### Selecting from crystals that contain antimony by band gap

The task is to find, among 10 crystals that contain antimony, a crystal with a band gap of 1.561 eV, within 0.100 eV. Each candidate is calculated in turn with PBE0@PBE in GPAW. All calculations start from structures relaxed earlier with LDA. Below, each candidate is listed with its mean atomic mass, which we already know.

| candidate | mean atomic mass (u) |
|---|---|
| TaAg3Sb2O9 (P-3m1) | 59.5 |
| GaAlSb2 (Cm) | 85.1 |
| Ba6Na2BiSbO12 (R-3) | 63.3 |
| Na3TaSb2O9 (P-3m1) | 42.5 |
| SrLiSb (Pnma) | 72.1 |
| Al4GaSb5 (Imm2) | 78.6 |
| B3SbAsP (P3m1) | 43.3 |
| Al3Sb2As (Imm2) | 66.6 |
| GaSb (zinc blende) | 95.7 |
| Al3GaSbAs3 (Cm) | 62.1 |

In earlier results for crystals that contain antimony, mean atomic mass and band gap mostly move in opposite directions: a higher mean atomic mass tends to mean a smaller band gap.

Our first calculation is for Ba6Na2BiSbO12, and it gives a band gap of 4.636 eV. Too high. We move to GaAlSb2, whose mean atomic mass is higher at 85.1 u, and get 1.537 eV. With this result within the tolerance, we have found our crystal after two runs in total.